**Screening crystals that contain gallium by elastic constant C11**

In this exercise, the elastic constant C11 of 10 crystals that contain gallium is calculated one at a time with SevenNet-l3i5+D3(BJ) in SevenNet 0.13.0 until one comes within 10.00 GPa of 99.31 GPa. Known from earlier calculations, the formation energy of each candidate is given in the following table.

| candidate | structure | formation energy (eV/atom) |
|---|---|---|
| Ga2InP3 | P6_3mc | -0.2919 |
| YGaIn4N6 | P3 | -0.3716 |
| Ga3InTe4 | P3m1 | -0.2914 |
| Al2Ga6TeSe7 | P3m1 | -0.5441 |
| GaInS3 | R32 | -0.6259 |
| CaLiGaAs2 | P3m1 | -0.7952 |
| Al2GaInO6 | R3 | -2.3982 |
| GaInCu2O4 | P-6m2 | -1.2012 |
| Al5GaN6 | R3 | -1.3890 |
| GaIn4Sb5 | I-4 | -0.0474 |

For crystals that contain gallium, the formation energy and the elastic constant C11 mostly move in opposite directions in earlier results, with a higher formation energy going with a lower elastic constant C11. The choice below follows this.

We start with Ga3InTe4. Its elastic constant C11 comes out as 58.52 GPa. Since the result is too low, we pick a crystal with a lower formation energy, namely Al2Ga6TeSe7 (-0.5441 eV/atom), and get 71.58 GPa. A straight line through the last two results puts the target at a formation energy of about -1.0807 eV/atom. Among the candidates left, GaInCu2O4 comes nearest (-1.2012 eV/atom), and it gives 186.96 GPa. Drawing a straight line through the last two results gives a formation energy of about -0.7020 eV/atom. The closest remaining candidate is GaInS3, at -0.6259 eV/atom, which gives 132.35 GPa. The search ends here with no crystal found. The results and the guiding rule indicate that reaching the target of 99.31 GPa would need a formation energy between -0.6259 eV/atom and -0.5441 eV/atom. None of the remaining candidates has a formation energy in that interval. Closest was Al2Ga6TeSe7, at 71.58 GPa.